The aim is to find, among 13 crystals of space group I-4m2 that contain copper, one with a maximum zone-centre phonon frequency without LO shift of 277.6 cm⁻¹ (tolerance 10.0 cm⁻¹). Each candidate is calculated in turn with MACE-MPA-0 in MACE 0.3.16. Each candidate's mean nearest-neighbour distance, from earlier calculations:

| candidate | mean nearest-neighbour distance (Å) |
|---|---|
| Cu3Pd3Sb2 | 2.720 |
| Cu2AgIr | 2.658 |
| CaNiCuP2 | 2.472 |
| Cu2PtRh | 2.659 |
| YCoCuP2 | 2.425 |
| AlNiCu | 2.409 |
| BaNiCuSb2 | 2.801 |
| TiCu2PbO4 | 2.101 |
| In2CuSbSe2 | 2.613 |
| TaAl2Cu | 2.670 |
| ZnGaCuIr | 2.655 |
| CuAg2Sn | 2.910 |
| NaLu2CuO4 | 2.233 |

Following earlier results for crystals of space group I-4m2 that contain copper, in which a larger mean nearest-neighbour distance mostly came with a lower maximum zone-centre phonon frequency without LO shift, the choice is made accordingly.

First up is ZnGaCuIr: 174.2 cm⁻¹.

Below the target, hence YCoCuP2 next, whose mean nearest-neighbour distance of 2.425 Å is smaller. Result: 286.6 cm⁻¹.

That is within tolerance. This crystal is the one looked for, and the search ends.